### Volume per atom across crystals that contain silver: looking for a match

Using PBE+U in VASP, I compute the volume per atom of one candidate after another among 8 crystals that contain silver until one is at 12.67 Å³ to within 0.40 Å³.

The mean atomic mass is already known for every candidate and is listed below.

| candidate | structure | mean atomic mass (u) |
|---|---|---|
| Gd11Ni4Ag9 | Cmmm | 122.31 |
| MnTl3Ag2F9 | Pmc2_1 | 70.32 |
| NbFeAgO4 | P4_122 | 45.80 |
| Co2AgAsO4 | Pmn2_1 | 45.58 |
| CrNi3Ag3O8 | R-3m | 45.31 |
| Gd2Al5Ag5 | Pmmm | 82.40 |
| MnAg2SiO4 | Pmn2_1 | 45.34 |
| Na2GdAgI6 | R3 | 107.25 |

Among crystals that contain silver, a higher mean atomic mass has mostly gone with a larger volume per atom in earlier results, so I let that guide the choice.

1. I started with Gd2Al5Ag5 and got 19.44 Å³.
2. The result is above the target, so I picked MnTl3Ag2F9, with a lower mean atomic mass of 70.32 u. Result: 18.08 Å³.
3. Above target. Next candidate: NbFeAgO4, mean atomic mass 45.80 u, which is lower. It gives 13.25 Å³.
4. To bring the value down I chose CrNi3Ag3O8, whose mean atomic mass of 45.31 u is lower. Its result is 12.62 Å³.

Close enough to 12.67 Å³. This is the one.